Calculations with PET-MAD-S 1.6+D3(BJ) in UPET 0.3.1 were used to establish the pressure at which AlGaIn2Se6 (P-6m2) attained a density of 5.53 g/cm³, with a tolerance of 0.01 g/cm³. The grid of settings comprised 0, 0.5, 1 and 1.5 GPa only.

A first calculation was made at 0 GPa and gave 5.49 g/cm³. The value obtained so far was too low. Since pressure raises the density, the next run used 1 GPa, which gave 5.57 g/cm³. From the last two points, a linear estimate put the target at roughly 0.50 GPa. The closest setting, 0.5 GPa, was used next and gave 5.53 g/cm³. This lay close enough to the target of 5.53 g/cm³, and the search stopped after three runs.